**Looking through crystals that contain chlorine for a set effective electron mass**

Among 11 crystals that contain chlorine, we look for an effective electron mass of 0.38 mₑ, within 0.01 mₑ. Calculations with r2SCAN in GPAW handle one candidate at a time. Earlier calculations already give the minimum direct gap of each candidate. The table below lists them.

```
candidate	structure	minimum direct gap (eV)
Cu4ICl3	P-43m	0.98
Mg4Cl5F3	P-43m	4.30
RbZn2BCl2O3	R32	4.76
CsCuCl2	P4/nmm	2.14
LiScAg2Cl6	Fm-3m	2.28
BaClF	P4/nmm	5.96
CsNaCl2	R-3m	5.29
Ba2Cl2O	Cmmm	3.61
K3Sb2Cl9	P321	2.91
SnBN2Cl	I-4m2	1.86
CsPbBrCl2	P4/mmm	2.05
```

In earlier results for crystals that contain chlorine, those with a larger minimum direct gap mostly had a larger effective electron mass. This rule shapes which candidate comes next.

The first calculation is for Cu4ICl3. It yields 0.26 mₑ. This is below the target. A candidate with a larger minimum direct gap should help, and SnBN2Cl has one, at 1.86 eV. Its result is 0.27 mₑ. The result is too low. The next pick is K3Sb2Cl9, with a larger minimum direct gap of 2.91 eV. It returns 0.97 mₑ. Following a straight line through the last two points leads to a minimum direct gap of about 2.03 eV. Among the remaining crystals, CsPbBrCl2 is closest, at 2.05 eV. It yields 0.23 mₑ. A straight line through the last two results puts the target at a minimum direct gap of about 2.22 eV. Of the candidates left, LiScAg2Cl6 comes nearest, at 2.28 eV. It gives 0.39 mₑ. This crystal is the one the search was looking for.